## Which biaxial strain in the (001) plane gives SrSbSe2F (P4/nmm) the desired volume per atom

The goal is a volume per atom of 24.25 Å³ for SrSbSe2F (P4/nmm), within 0.06 Å³. We vary the biaxial strain in the (001) plane and calculate with SevenNet-l3i5+D3(BJ) in SevenNet. Calculations are available only at -2.4, -1.2, 0, +1.2 and +2.4 %.

A first run at 0 % yields 23.66 Å³. So far the value is too low. The next setting is +2.4 %, chosen because stretching a crystal usually gives it more volume. It gives 24.29 Å³. This is within the tolerance of the target, so the search stops.